# Films with (10-10) faces: screening by surface energy

The question considered here is which of 10 films with (10-10) faces has a surface energy of 0.45 J/m², within 0.10 J/m². The surface energy is calculated for one candidate at a time with PBE in the unnamed plane-wave code.

Listed below is the mean nearest-neighbour distance of each candidate, as found in earlier calculations.

| candidate | crystal structure | film | mean nearest-neighbour distance (Å) |
|---|---|---|---|
| TaCo2(10-10) | P6_3/mmc | 12.4 Å | 2.461 |
| ZrTa2N3(10-10) | P-62m | 9.2 Å | 2.074 |
| TiTaAlC(10-10) | P-3m1 | 10.7 Å | 2.287 |
| LaInPt(10-10) | P-62m | 6.7 Å | 2.892 |
| Cs2BrCl(10-10) | R-3m | 8.9 Å | 3.372 |
| Pd(10-10) | hcp | 19.2 Å | 2.740 |
| BaCu(10-10) | P6_3/mmc | 7.7 Å | 2.828 |
| AlP(10-10) | wurtzite | 10.1 Å | 2.335 |
| InSn(10-10) | NiAs type | 15.9 Å | 3.077 |
| MgZn3Cd2O6(10-10) | P31m | 5.1 Å | 1.959 |

For films with (10-10) faces, previous results indicate that the surface energy is mostly lower where the mean nearest-neighbour distance is larger. The choice of the next candidate is based on this trend. The search begins with LaInPt(10-10). Its surface energy is calculated to be 1.03 J/m². A larger mean nearest-neighbour distance is called for, as the last value was too high. For InSn(10-10), with a mean nearest-neighbour distance of 3.077 Å, the calculation gives 0.40 J/m². This value agrees with the target of 0.45 J/m² within the tolerance, so this crystal is the one sought.